# Finding the biaxial strain in the (001) plane that gives Hg2TeS (P-4m2) a chosen mean nearest-neighbour distance

The aim is to find the biaxial strain in the (001) plane at which Hg2TeS (P-4m2) has a mean nearest-neighbour distance of 2.6401 Å, within 0.0006 Å. The runs use PBEsol in the unnamed plane-wave code. Runs can be made at -1, -0.5, 0, +0.5 and +1 % only.

The first run, at 0 %, gives 2.6372 Å. The last result was too low. In general, stretching a crystal usually moves its atoms apart. This led to +1 % as the next setting, with a result of 2.6435 Å. The last two runs define a straight line. It meets the target at about +0.46 %. The next run is at +0.5 %, the nearest setting. The result is 2.6403 Å. The value is within the tolerance of the target, so the search stopped.

The following table summarizes the runs. Their order is the order in which they were made.

```
strain (%)  mean nearest-neighbour distance (Å)
0                                        2.6372
1                                        2.6435
0.5                                      2.6403
```